## Controlling the volume per atom of Hf4Se7S (Cm) with the biaxial strain in the (100) plane: a worked exercise

The task is to find the biaxial strain in the (100) plane that brings the volume per atom of Hf4Se7S (Cm) to 24.725 Å³, within 0.090 Å³. Each run is a calculation with PBE+D3(BJ) in GPAW 26.7.0. The calculations are limited to the settings -2.4, -1.2, 0, +1.2 and +2.4 %.

At 0 %, the calculation gives 23.880 Å³. We have a value that is too low. It is known that stretching a crystal usually gives it more volume. That points the search toward +2.4 %. With +2.4 % we obtain 24.782 Å³. The value matches the target within the tolerance. The search is complete after two runs.